**The mean nearest-neighbour distance of crystals of space group Immm and the selection of a candidate**

To find which of 13 crystals of space group Immm reaches a mean nearest-neighbour distance of 2.2769 Å within 0.0400 Å, the candidates are calculated one by one with r2SCAN in the unnamed code.

Already known for all candidates, the mean atomic mass is collected in the table below.

```
candidate	mean atomic mass (u)
Hf2SiSnO8	52.6
ZrHf2TiO8	52.0
HfVSn2O8	49.6
Y3Ga8	75.0
Li2NiO2	20.9
Ir3SnO8	68.6
Pb3Se2S	135.3
NiCu2	61.9
Ba2SrS3	76.4
SiSnPb2O8	57.4
In5Fe6Pb	93.0
Sc3Ga2N5	34.4
Co2RuSi6	43.0
```

Earlier results for crystals of space group Immm show that those with a higher mean atomic mass mostly have a larger mean nearest-neighbour distance. This guides the choice among the candidates.

Starting with SiSnPb2O8, the calculation gives 1.9157 Å.

Too low a result points to a higher mean atomic mass, and Y3Ga8, at 75.0 u, is calculated next, yielding 2.6367 Å.

According to a linear estimate from the last two results, the target lies at a mean atomic mass of about 66.2 u. Among those left, Ir3SnO8 is nearest (68.6 u) and gives 1.9791 Å.

Taken together, the three runs narrow the expected mean atomic mass of the wanted crystal to the range between 68.6 u and 75.0 u, with 2.2769 Å as the aim. None of the candidates not yet tried lies in that range, so the search stops here. The closest value obtained was 1.9791 Å, for Ir3SnO8.